Question: which of 11 crystals of space group R32 has a mean nearest-neighbour distance of 1.55 Å, within 0.04 Å? We calculate the mean nearest-neighbour distance with r2SCAN in VASP, one candidate at a time.

The mean atomic mass of every candidate is already known:

| candidate | mean atomic mass (u) |
|---|---|
| SrHfFe2O6 | 47.38 |
| Au5Sn | 183.93 |
| LaFe3B4O12 | 27.08 |
| CaHfAl2O6 | 36.85 |
| YScO3 | 36.37 |
| CaAl2SnO6 | 30.87 |
| KBe2BBr2O3 | 30.64 |
| Cr3Ga2Mo3 | 72.91 |
| Mg5Pb | 54.79 |
| MgSnO3 | 38.20 |
| ZrNb5N6 | 53.32 |

Earlier results on crystals of space group R32 link the two properties. Where the mean atomic mass is higher, the mean nearest-neighbour distance is mostly larger as well, and this guides which candidate to try. The first crystal calculated is Au5Sn. Result: 2.93 Å. Too high. So next a crystal with a lower mean atomic mass: Mg5Pb, whose mean atomic mass is 54.79 u. It gives 3.19 Å. Mg5Pb moves us away from the target instead of toward it. The mean atomic mass alone does not settle it. We go on searching. Since that is too high, we pick a crystal with a lower mean atomic mass, namely LaFe3B4O12 at 27.08 u. It gives 1.52 Å. With 1.52 Å, LaFe3B4O12 is within the tolerance. Done after three runs.